# Finding the strain along [111] under uniaxial stress that gives Li2Se (antifluorite) a target transverse strain

We look for the strain along [111] under uniaxial stress at which Li2Se (antifluorite) has a transverse strain of -0.355 %, within 0.040 %, and run PBE calculations in GPAW to find it. For this question, the data set offers runs at -2, -1, +1 and +2 % and nowhere else.

A first run at +1 % returns -0.180 %. Because the value is too high and a crystal that is stretched in one direction usually shrinks across it, the search chooses +2 % next. That run returns -0.350 %. This lies within the tolerance, so the search stops.